### Selecting a crystal from crystals that contain bismuth by its band gap

Using LDA in FLEUR MaX-R8.1, I calculate the band gap of 13 crystals that contain bismuth one at a time until one reaches 0.44 eV within 0.03 eV. I took the structures from an earlier relaxation with PBE+D3(BJ).

The mean atomic mass of all candidates is known beforehand. It is given in the following table.

| candidate | structure | mean atomic mass (u) |
|---|---|---|
| ScBiTe2Se | R3m | 117.6 |
| Bi2SCl2O | P-4m2 | 89.5 |
| InBiTeSe2 | R3m | 121.9 |
| Bi3Se4 | R-3m | 134.7 |
| Bi2Te2S | R3m | 141.0 |
| NbBiI8 | C2/m | 131.7 |
| Bi4Te3 | C2/m | 174.1 |
| In2CuBi2 | I4mm | 142.2 |
| BiSbTeSe2 | R3m | 123.3 |
| Bi2Sb2Te3S3 | R3m | 114.0 |
| CuBiTe2 | P-4m2 | 131.9 |
| Bi2Se3 | Pnma | 131.0 |
| ZnBi2 | I4/mmm | 161.1 |

In earlier results for crystals that contain bismuth, the band gap mostly went down when the mean atomic mass went up. This guides the search. The search begins with NbBiI8. Its band gap is 0.21 eV. Since this falls short, the next candidate should have a lower mean atomic mass. I choose ScBiTe2Se, at 117.6 u, and get 0.26 eV. Too low, so I move to a lower mean atomic mass and pick Bi2Sb2Te3S3 (114.0 u). The result is 0.42 eV. This is the crystal I was looking for, so the search ends here.